Among 11 crystals that contain magnesium, one is sought whose minimum direct gap lies within 0.100 eV of 3.484 eV. Candidates are calculated one after the other, using LDA in Quantum ESPRESSO. Structures were relaxed beforehand with PBEsol.

The mean atomic mass is available for all candidates before the search. The list follows.

```json
[
  {"candidate": "MgS (zinc blende)", "mean atomic mass (u)": 28},
  {"candidate": "MgZnO2 (R3m)", "mean atomic mass (u)": 30},
  {"candidate": "MgZn2Cd3S6 (P3m1)", "mean atomic mass (u)": 57},
  {"candidate": "MgSc2Ga2CdO8 (Pm)", "mean atomic mass (u)": 35},
  {"candidate": "MgSiO3 (Pnma)", "mean atomic mass (u)": 20},
  {"candidate": "CaMgTi2O6 (Imm2)", "mean atomic mass (u)": 26},
  {"candidate": "ScAlMgO4 (R3m)", "mean atomic mass (u)": 23},
  {"candidate": "Mg4Se3S (Pm)", "mean atomic mass (u)": 46},
  {"candidate": "Mg3ZnO4 (P4/mmm)", "mean atomic mass (u)": 25},
  {"candidate": "Mg2ZnN2 (I4/mmm)", "mean atomic mass (u)": 28},
  {"candidate": "Mg2CrWO8 (Amm2)", "mean atomic mass (u)": 34}
]
```

The choice is guided by earlier results for crystals that contain magnesium. In these, a higher mean atomic mass mostly comes with a smaller minimum direct gap.

1. The first candidate is Mg2ZnN2. Its minimum direct gap comes out at 0.476 eV.
2. Too low. MgSiO3 is chosen next for its lower mean atomic mass of 20 u. The result is 5.938 eV.
3. The result is above the target. The next candidate should have a higher mean atomic mass. CaMgTi2O6, at 26 u, gives 2.359 eV.
4. The value falls short. Moving to a lower mean atomic mass, the next candidate is ScAlMgO4 (23 u). It gives 4.327 eV.
5. The last two points, joined by a straight line, reach the target near a mean atomic mass of 24 u. Mg3ZnO4 is the nearest candidate left (25 u). It gives 3.541 eV.

The crystal meets the target. No further candidates are needed.